For GaBSbAs (R3m), which pressure gives a lattice parameter a of 3.2018 Å, within 0.0050 Å? We answer this with calculations in CP2K 2026.2, using LDA. Only the settings 0, 2.5, 5 and 7.5 GPa are available for calculation.

A first calculation at 0 GPa yields 3.2638 Å.

So far the result is too high. Given that pressure usually shortens the lattice parameters, the setting on the side indicated is 2.5 GPa, and it yields 3.2351 Å.

A straight line through the last two runs reaches the target at about 5.4 GPa. The nearest available setting is 5 GPa, which gives 3.2100 Å.

The last step helped but did not reach the target. The next run, further along at 7.5 GPa, gives 3.1873 Å.

No available setting meets the tolerance. The neighbouring settings 5 GPa and 7.5 GPa give results on either side of 3.2018 Å, and the closest is 5 GPa, at 3.2100 Å. Interpolating linearly between them, the target would be reached at roughly 5.9 GPa.